Here we search 11 crystals of space group P2_1/c for one with a minimum direct gap of 4.5 eV, accepting a deviation of 0.1 eV. The calculations, made one candidate at a time, use LDA in Quantum ESPRESSO. The geometry of each crystal was fixed in advance by a relaxation with PBEsol.

For every candidate the mean atomic mass is already known, as listed in the following table.

| candidate | mean atomic mass (u) |
|---|---|
| PtI2 | 150 |
| BaLa2ZrO6 | 60 |
| OsSbSe | 130 |
| ZrHfO4 | 56 |
| PdPtSe4 | 103 |
| NbNO | 41 |
| RuSbTe | 117 |
| La2ZrPbO6 | 67 |
| SiGeO4 | 27 |
| WTeO6 | 51 |
| LiBO2 | 12 |

To choose among the candidates, we can draw on earlier results for crystals of space group P2_1/c. In these, crystals with a higher mean atomic mass mostly have a smaller minimum direct gap.

1. The first candidate is NbNO, with a calculated minimum direct gap of 1.7 eV.
2. This is too low, so we next choose a crystal with a lower mean atomic mass: LiBO2, whose mean atomic mass is 12 u. It gives 5.5 eV.
3. A linear estimate from the last two results suggests a mean atomic mass of roughly 20 u. Among those left, SiGeO4 is the nearest, at 27 u. Its result is 3.0 eV.

After three runs, the search can be brought to a close. The results so far, read together with the guiding rule, place the mean atomic mass of the wanted crystal between 12 u and 27 u. None of the candidates not yet tried lies in this interval. The nearest value obtained was that of LiBO2, at 5.5 eV.